Aim of this series: the share of Mg replaced by Ge giving Mg3ZnO4 (Cmmm) a lattice parameter c of 3.217 Å within 0.010 Å, found from runs with PBE in SIESTA. Only the settings 0, 33.3, 66.7 and 100 % were available for runs.

The series began at 0 %, with a result of 3.037 Å. The first run had used a setting at one end of the range, and its result was too low. Only settings on one side were left, so 33.3 % came next. It gave 3.122 Å.

A straight line through the last two runs reached the target at about 71 %. The nearest available setting was 66.7 %, which gave 3.223 Å. This result was close enough to the target of 3.217 Å, within the tolerance, and the search was finished.